# Identifying a crystal with a required effective hole mass among crystals that contain tin

We sought, among 14 crystals that contain tin, a crystal with an effective hole mass of 0.6 mₑ, within 0.1 mₑ. The effective hole mass was calculated for one candidate at a time with r2SCAN in VASP. The table below gives the minimum direct gap of each candidate, taken from earlier calculations.

| candidate | structure | minimum direct gap (eV) |
|---|---|---|
| HfSnO4 | P-42_1m | 3.35 |
| Sn2SO3 | R-3m | 2.37 |
| GeSnO3 | Amm2 | 3.24 |
| Ga8GeSnO16 | P-1 | 2.85 |
| Ba3TiSn2O9 | P4/mmm | 2.40 |
| Sc2SnTe4 | I-4m2 | 0.69 |
| MgAg2SnSe4 | I-42m | 0.44 |
| Ge4SnTe2S3 | R3m | 0.71 |
| HfSnO4 | R-3m | 3.41 |
| Ge4SnTe2Se3 | I4mm | 0.51 |
| HfSnSO2 | P4/mmm | 0.92 |
| CsSnI3 | cubic perovskite | 0.51 |
| BaSrSn | half-Heusler | 0.52 |
| Si2SnN4 | Imma | 2.31 |

Among crystals that contain tin, a larger minimum direct gap has in earlier results mostly gone with a larger effective hole mass. The selection of candidates was guided accordingly.

1. We began with Ba3TiSn2O9, obtaining an effective hole mass of 1.8 mₑ.
2. This is too high, so a crystal with a smaller minimum direct gap was chosen next: HfSnSO2, with a minimum direct gap of 0.92 eV. It gives 0.1 mₑ.
3. Being below the target, this result points to a larger minimum direct gap. Si2SnN4, with 2.31 eV, was therefore calculated next and gives 0.6 mₑ.

This is the crystal sought, identified after three runs.